The question is at which biaxial strain in the (001) plane the mean nearest-neighbour distance of LaAgPb5 (P4/mmm) reaches 3.1288 Å, within 0.0010 Å. Calculations with PBEsol in VASP answer it. Runs are available only at -0.75, 0, +0.75 and +1.5 %.

Run one is at +1.5 % and gives 3.1315 Å. The last result was too high. The next setting was chosen on the side indicated by a known effect. That effect is that stretching a crystal usually moves its atoms apart. With 0 %, the value is 3.1219 Å. The last two runs, joined by a straight line, point to about +1.08 %. The next run is at +0.75 %, the nearest setting. It gives 3.1258 Å. The settings +0.75 % and +1.5 % are neighbours. The target of 3.1288 Å lies between their results. Neither result is within the tolerance. The closer one is +1.5 %, with 3.1315 Å. A straight line between the two results reaches the target at about +1.14 %.